This section reports on a search for the biaxial strain in the (0001) plane at which AlN (wurtzite) attains a minimum direct gap of 4.024 eV, with a tolerance of 0.020 eV. All runs use LDA (VWN) in FLEUR MaX-R8.1. Structural relaxation had been carried out in advance with PBEsol, and the resulting geometries were used as given. Calculations can be carried out only at the following settings: -1, -0.5, 0, +0.5 and +1 %.

The initial run was made at 0 % and produced 4.192 eV. As the value is too high and the direction of the dependence is not yet known, a second run followed at +0.5 %, with the result 4.087 eV.

A linear estimate from the last two results places the target at about +0.80 %. The run was made at +1 %, the closest setting available, and yielded 3.985 eV. No setting was found. The settings +0.5 % and +1 % are neighbours, and their results enclose the target of 4.024 eV, but each lies outside the tolerance. The result of +1 %, 3.985 eV, is the closer one. By linear interpolation, the target corresponds to approximately +0.81 %.